### Data on crystals that contain sulfur: selection by volume per atom

Among 11 crystals that contain sulfur, a crystal with a volume per atom of 22.9 Å³, within 0.3 Å³, is sought. Calculations with rev-vdW-DF2 in VASP 6.6.1 are carried out for one candidate after another.

Below, the mean atomic mass, already known for every candidate, is listed.

| candidate | mean atomic mass (u) |
|---|---|
| MgS (rock salt) | 28 |
| Ge4TeSeS2 (Cm) | 70 |
| V2TeS3 (P3m1) | 54 |
| MoPbSe2S2 (Cm) | 88 |
| ZnHgSeS (R3m) | 94 |
| Zr4Se5S3 (P3m1) | 71 |
| WMoSeS3 (P3m1) | 76 |
| PdSeS (Pca2_1) | 72 |
| InS (P6_3/mmc) | 73 |
| Sb4SeS (P3m1) | 100 |
| SnSeS (P-3m1) | 77 |

The choice was guided by earlier results for crystals that contain sulfur, in which the volume per atom is mostly larger where the mean atomic mass is higher.

The first candidate is ZnHgSeS, and its volume per atom comes out as 24.7 Å³. A crystal with a lower mean atomic mass is required, as the last value is too high. MoPbSe2S2, whose mean atomic mass is 88 u, yields 22.8 Å³. The target of 22.9 Å³ is matched within the tolerance by this crystal, and the search was closed after two runs.